**On the biaxial strain in the (001) plane needed for a given volume per atom in NbSF2 (P4/mmm)**

Which biaxial strain in the (001) plane gives NbSF2 (P4/mmm) a volume per atom of 18.32 Å³, within 0.08 Å³, is determined here by calculations with MS2 in GPAW. Runs could be performed at -4.5, -3, -1.5 and 0 % and at no other settings.

To begin with, a run at 0 % gives 19.41 Å³.

The value so far was too high. Since stretching a crystal usually gives it more volume, the next run moved to -3 %, which gave 18.30 Å³. Since this is within the tolerance of the target value, the search was complete after two runs.